Finding the biaxial strain in the (001) plane at which Ta5NbN3 (Cm) reaches a target mean nearest-neighbour distance

Target: a mean nearest-neighbour distance of 2.1625 Å ± 0.0010 Å for Ta5NbN3 (Cm). Runs with PET-MAD-S 1.6 in UPET vary the biaxial strain in the (001) plane until the target is met. Runs are possible only at -2, -1, 0, +1 and +2 %.

The first try uses 0 % and yields 2.1508 Å. The value so far is too low. Since stretching a crystal usually moves its atoms apart, the next run uses +1 %. It gives 2.1589 Å. The last step went the right way but not far enough, so the next run goes on to +2 %. It gives 2.1658 Å. The search ends without a match. The target of 2.1625 Å lies between the results for +1 % and +2 %, two neighbouring settings, yet both miss by more than the tolerance. +2 % comes closest and gives 2.1658 Å. Linear interpolation puts the target at about +1.5 %.